The electron affinity of Sb4Te3Se3 (single layer) is to reach 4.49 eV, within 0.01 eV, by choice of the strain along a shortest lattice vector under uniaxial stress. Runs use LAK in VASP. All calculations used structures relaxed earlier with PBE. The settings open to calculation are 0, +0.75, +1.5 and +2.25 %, and no others.

At 0 % the result is 4.35 eV. The result of the first run, made at an end of the range, is too low. Only settings on one side are left, and +0.75 % comes next, giving 4.42 eV. A linear estimate through the last two results gives about +1.50 %. Nearest available is +1.5 %: 4.48 eV. This meets the target within the tolerance. The search ends after three runs.